The volume per atom of Na2CuF4 (P2_1/c) depends on the biaxial strain in the (100) plane. We seek the setting that gives 12.13 Å³, within 0.02 Å³, using calculations with PBEsol in VASP. Calculations are available only at the following settings: -1.5, -0.75, 0, +0.75 and +1.5 %.

Starting at 0 %, we obtain 12.22 Å³.

We know from physics that stretching a crystal usually gives it more volume. With the present value too high, the appropriate next setting is -1.5 %, and the calculation there gives 12.01 Å³.

A linear estimate from the last two results places the target near -0.64 %. We therefore run at -0.75 %, the nearest setting available, and obtain 12.12 Å³.

This value is close enough to 12.13 Å³, and the search is complete after three runs.